## Screening crystals of space group Cm that contain phosphorus by density of states near the Fermi level

The target was a density of states near the Fermi level of 0.184 states/eV per atom, within 0.010 states/eV per atom, among 9 crystals of space group Cm that contain phosphorus. Calculations used PBE in GPAW, one candidate at a time. The table below records the mean nearest-neighbour distance of each candidate, taken from earlier calculations.

```
candidate   mean nearest-neighbour distance (Å)
Fe3NiP4                                  2.2872
ZnFePBr                                  2.4502
TaNbAsP                                  2.5579
TaNb3As2P2                               2.5631
TaWMoP3                                  2.4701
Ta2SbPS2                                 2.5166
WMo4As3P2                                2.4863
TaWMo2P4                                 2.4656
TaNbP2                                   2.5375
```

The search drew on earlier results for crystals of space group Cm that contain phosphorus, in which a larger mean nearest-neighbour distance mostly coincided with a lower density of states near the Fermi level.

First, TaWMoP3 was calculated. Its density of states near the Fermi level came out as 0.507 states/eV per atom.

The result lay above the target. The next candidate, TaNb3As2P2, had a larger mean nearest-neighbour distance (2.5631 Å) and gave 0.166 states/eV per atom.

From the last two points, a straight line gave about 2.5582 Å for the mean nearest-neighbour distance at the target. TaNbAsP, with 2.5579 Å, was nearest among those left and gave 0.159 states/eV per atom.

The result for TaNbAsP moved away from the target, against the rule of thumb, so the mean nearest-neighbour distance was not all that counted. The search continued. Since the value fell short of the target, TaNbP2 was chosen for its smaller mean nearest-neighbour distance of 2.5375 Å. Its result was 0.181 states/eV per atom.

With this result inside the tolerance, the crystal was identified and no further candidates were examined. The search used four runs.